We have 14 crystals of three elements and want one whose band gap is 6.996 eV, give or take 0.200 eV. We calculate the band gap for one candidate after another with PBE0@PBE in GPAW. The structures we start from come out of an earlier relaxation with PBEsol, not with the method used here. Here is the mean atomic mass for all the candidates, known before we begin:

```json
[
  {"candidate": "ZnSiS3 (Cc)", "mean atomic mass (u)": 38},
  {"candidate": "HfSnO4 (P2_1/m)", "mean atomic mass (u)": 60},
  {"candidate": "NaAlO2 (R-3m)", "mean atomic mass (u)": 20},
  {"candidate": "SrMg2Sb2 (P-3m1)", "mean atomic mass (u)": 76},
  {"candidate": "MgAl2Se4 (spinel)", "mean atomic mass (u)": 56},
  {"candidate": "LiNbO3 (P4mm)", "mean atomic mass (u)": 30},
  {"candidate": "ZrSiO4 (P321)", "mean atomic mass (u)": 31},
  {"candidate": "Cd3Te2S (I-4m2)", "mean atomic mass (u)": 104},
  {"candidate": "K2Si2O5 (I4_1/a)", "mean atomic mass (u)": 24},
  {"candidate": "Al2InP3 (I-4m2)", "mean atomic mass (u)": 44},
  {"candidate": "Li2AgF3 (P-3m1)", "mean atomic mass (u)": 30},
  {"candidate": "SiSeS (P1)", "mean atomic mass (u)": 46},
  {"candidate": "Ba2HF3 (R3m)", "mean atomic mass (u)": 55},
  {"candidate": "AlBi3O6 (R3)", "mean atomic mass (u)": 75}
]
```

For crystals of three elements, earlier results tell us something useful: when the mean atomic mass is higher, the band gap is mostly smaller. So we let the mean atomic mass steer the search. We try HfSnO4 first and find 5.109 eV. That lands too low. We choose ZrSiO4, which has a lower mean atomic mass of 31 u, and get 7.126 eV. The calculation for ZrSiO4 gives 7.126 eV, and that meets the target.